You want to know which of 12 crystals of space group I-42m comes to a density of 5.88 g/cm³, give or take 0.08 g/cm³. I work through them one at a time with PBE in VASP 6.6.1.

For each candidate, the mean atomic mass is already known. The table gives it.

| candidate | mean atomic mass (u) |
|---|---|
| Cd3HgS4 | 83.26 |
| WHCl6 | 49.69 |
| MgCd3Te4 | 108.99 |
| Ga2SnO4 | 46.02 |
| AlGa3P4 | 45.01 |
| GaB3Sb4 | 73.65 |
| C | 12.01 |
| Ca4SiSe2 | 49.48 |
| Be3CdSe4 | 56.92 |
| Cd4SeS3 | 78.10 |
| AlIn3Sb4 | 107.31 |
| GaAl3As4 | 56.29 |

For crystals of space group I-42m, earlier results show the mean atomic mass and the density mostly rising together. I use this to pick the next candidate.

First comes Ga2SnO4. Its density is 4.83 g/cm³. Since the result lies below the target, I pick GaB3Sb4, whose mean atomic mass is higher at 73.65 u. It gives 5.85 g/cm³. It falls within the tolerance, so this crystal is the one, found after two runs.